Picking a crystal with a set mean nearest-neighbour distance from crystals of the WC type

Which of 12 crystals of the WC type has a mean nearest-neighbour distance of 3.14 Å, within 0.04 Å? The mean nearest-neighbour distance is calculated for one candidate at a time, with MS2 in VASP 6.6.1. For every candidate, the mean atomic mass is known in advance and given below.

| candidate | mean atomic mass (u) |
|---|---|
| MoC | 54 |
| MoN | 55 |
| LuHf | 177 |
| NbCo | 76 |
| TiCo | 53 |
| TaCo | 120 |
| CrN | 33 |
| TaN | 97 |
| WN | 99 |
| AuPt | 196 |
| ZrHf | 135 |
| HfV | 115 |

The choice here is guided by earlier results for crystals of the WC type: a higher mean atomic mass mostly comes with a larger mean nearest-neighbour distance.

For LuHf, the first candidate, the calculated mean nearest-neighbour distance is 3.20 Å.

To bring the value down, the search moves to a lower mean atomic mass. With 135 u, ZrHf is chosen, and it gives 3.13 Å.

This meets the target: ZrHf gives 3.13 Å.